Matching a required estimated Vickers hardness within crystals of two elements

Which of 10 crystals of two elements has an estimated Vickers hardness of 14.16 GPa, within 0.30 GPa? We calculate the estimated Vickers hardness one candidate at a time with PET-MAD-S 1.6 in UPET 0.3.1.

Below, each candidate is given with its bulk modulus from prior calculations.

\begin{tabular}{lr}
\hline
candidate & bulk modulus (GPa) \\
\hline
SiGe3 (P-4m2) & 70.60 \\
Ge5C3 (P-43m) & 128.56 \\
AlAs (zinc blende) & 68.14 \\
Ge9Sn (R3m) & 56.93 \\
SiGe (zinc blende) & 77.97 \\
Si9C (R3m) & 99.13 \\
Si9Sn (R3m) & 80.05 \\
Si3Ge (P3m1) & 84.07 \\
Si7Ge3 (R3m) & 82.25 \\
SnC (zinc blende) & 133.93 \\
\hline
\end{tabular}

Guided by earlier results for crystals of two elements, in which the estimated Vickers hardness is mostly higher where the bulk modulus is higher, the search proceeds accordingly.

Starting with Si3Ge, we obtain an estimated Vickers hardness of 8.06 GPa. Too low: the next candidate needs a higher bulk modulus. Ge5C3, at 128.56 GPa, yields 14.33 GPa. No further candidates need to be examined, since this crystal meets the tolerance.